At what strain along [001] under uniaxial stress does the uniaxial stress of Ba2SrTi3O9 (P4/mmm) come to -0.7 GPa, within 0.1 GPa? Calculations with rigid-ion Morse in LAMMPS answer this. The computed data cover only the settings -1, -0.5, +0.5 and +1 %.

The search starts at +1 %, with 1.4 GPa. It is known that more stretching needs more tensile stress. As the value obtained so far is too high, +0.5 % is chosen next and yields 0.7 GPa. A straight line through the last two runs reaches the target at about -0.50 %, and the nearest available setting, -0.5 %, gives -0.7 GPa. This is within the tolerance of the target, and the search ends.